# Dependence of the change in volume per atom of TaNb4N5 (R-3m) on pressure

The target is a change in volume per atom of −3.02 % for TaNb4N5 (R-3m), within 0.30 %. The corresponding pressure is located by a sequence of SevenNet-0 calculations in SevenNet. Within the present scheme, calculations are possible exclusively at 4, 8, 12 and 16 GPa.

Starting at 16 GPa, the calculation returns −5.87 %. The search began at an extreme of the available settings. The value obtained there was too low, which leaves only settings on one side. Of these, 12 GPa is taken next and gives −4.88 %.

From a linear estimate based on the last two runs, the target lies at about 4.5 GPa. The next run is therefore made at 4 GPa, the nearest available setting, and gives −2.24 %. Linear estimation from the last two results places the target near 6.4 GPa. The closest setting available is 8 GPa, where the value is −3.77 %. No available setting meets the tolerance. The neighbouring settings 4 GPa and 8 GPa bracket the target of −3.02 %, and of these 8 GPa comes closest, with −3.77 %. Interpolating linearly between them gives an estimate of about 6.0 GPa.